# Adjusting biaxial strain in the (0001) plane to bring Al3B3SbP2N3 (P31m) to a target band gap

I want the biaxial strain in the (0001) plane at which Al3B3SbP2N3 (P31m) has a band gap of 0.91 eV, to within 0.01 eV. The runs are r2SCAN calculations in VASP. I can only run the calculations at -0.75, 0, +0.75 and +1.5 %.

Starting point: 0 %, giving 0.88 eV. Too low. With a single run I cannot tell the direction, so I make a second run at +1.5 %, which gives 0.80 eV. From a straight line through the last two runs the target should lie at about -0.56 %. At -0.75 %, the closest I can use, I get 0.90 eV. That is within the tolerance, so I stop here after three runs.